Which of 12 crystals that contain tin reaches a density of states near the Fermi level of 0.258 states/eV per atom, within 0.020 states/eV per atom? r2SCAN+D3(BJ) calculations in VASP 6.6.1 test one candidate at a time. Relaxation of the structures was done earlier with PBE, not with the method used here. Known mean atomic mass of the candidates:

```
candidate           mean atomic mass (u)
LaSn2PbO6 (R32)                    67.95
SnBi4 (I4/mmm)                    190.93
Si2Ge2SnC (Cm)                     55.36
Li4In2SnPb (R-3m)                  72.91
Ge3SnPb2 (I-4m2)                  125.17
CdAuSn2 (P-6m2)                   136.70
CaLaSn2O6 (R32)                    51.24
Cu3Sn (P6_3/mmc)                   77.34
Zn2AuSn2 (Ccc2)                   113.03
CuAg2Sn (Pmm2)                     99.50
CeSn3 (Cu3Au type)                124.06
Li4Cd2SnPb (R-3m)                  72.31
```

Earlier results for crystals that contain tin show that a higher mean atomic mass mostly goes with a higher density of states near the Fermi level, which guides the choice.

The first candidate, SnBi4, gives 0.586 states/eV per atom.

This is too high. The next candidate should have a lower mean atomic mass. CdAuSn2, at 136.70 u, gives 0.450 states/eV per atom.

A straight line through the two latest results reaches the target at a mean atomic mass of about 60.14 u. Next is Si2Ge2SnC, the closest left at 55.36 u, giving 0.144 states/eV per atom.

The linear estimate from the last two results is a mean atomic mass of about 85.66 u. The closest remaining candidate is Cu3Sn, at 77.34 u: 0.252 states/eV per atom.

The result meets the target of 0.258 states/eV per atom, which ends the search with this crystal.